**TaCuS3 (Pnma) and the biaxial strain in the (001) plane needed for a target strain normal to the plane**

We look for the biaxial strain in the (001) plane that brings the strain normal to the plane of TaCuS3 (Pnma) to -1.535 %, within 0.200 %, using PBEsol calculations in VASP. Each candidate setting must come from this list: -2, -1, +1 and +2 %.

A first calculation at -2 % yields 1.805 %. So far the result is too high, and physics points the way: a crystal that is stretched in a plane usually gets thinner across it. The search therefore tries +1 % and obtains -0.763 %. Drawing a straight line through the two latest points puts the target near +1.9 %. At +2 %, the nearest setting we can use, the value is -1.503 %. This one is within the tolerance, and the search finishes.